The question was at which pressure the mean nearest-neighbour distance of SiGe2C (R3m) would come to 2.042 Å, with a tolerance of 0.004 Å. Calculations with PBE in Quantum ESPRESSO 7.5 were used to answer it. The available settings were 0, 4, 8 and 12 GPa, and no runs were made at other values.

Starting at 12 GPa, the calculation returned 2.032 Å. So far the value had been too low. It is established that pressure usually brings the atoms closer together, so 8 GPa was chosen for the next run, and it gave 2.050 Å. Both 8 GPa and 12 GPa were run, and their results bracketed 2.042 Å without either falling inside the tolerance. The nearer one was 8 GPa, which gave 2.050 Å. Joining the two results by a straight line suggested that the target would be met at about 9.8 GPa.